# Finding the strain along [0001] under uniaxial stress that gives Ga3Cu2 (P-3m1) the wanted mean nearest-neighbour distance

We look for the strain along [0001] under uniaxial stress that gives Ga3Cu2 (P-3m1) a mean nearest-neighbour distance of 2.496 Å, within 0.002 Å. Each run is a PBEsol calculation in the unnamed plane-wave code. Only the settings 0, +0.75, +1.5 and +2.25 % can be used for the runs.

The search starts at 0 %, with a result of 2.465 Å. The current value is too low. Because stretching a crystal usually moves its atoms apart, the next setting is +1.5 %. This run gives 2.488 Å. We draw a straight line through the last two results. It meets the target at about +2.02 %. We run at +2.25 %, the closest setting we have, and get 2.497 Å. This lies within the tolerance. The search took three runs.